### Adjusting the pressure to reach a target mean nearest-neighbour distance in LiScAg2Cl6 (Fm-3m)

At which pressure does the mean nearest-neighbour distance of LiScAg2Cl6 (Fm-3m) reach 2.522 Å? We allow a tolerance of 0.006 Å and find the answer with MACE-MPA-0 calculations in MACE. The settings available to us are limited to 0, 1.5, 3, 4.5 and 6 GPa, so the search has to stay within these values.

We begin at 1.5 GPa. This first run gives 2.608 Å. Let us use what we know from physics. The current value is too high, and pressure usually brings the atoms closer together. That points us toward 4.5 GPa, and the calculation gives 2.547 Å. A linear estimate from the last two runs puts the target at about 5.7 GPa. The nearest setting we can use is 6 GPa, which gives 2.523 Å. This is within the tolerance, so we stop. In total the search needed three runs.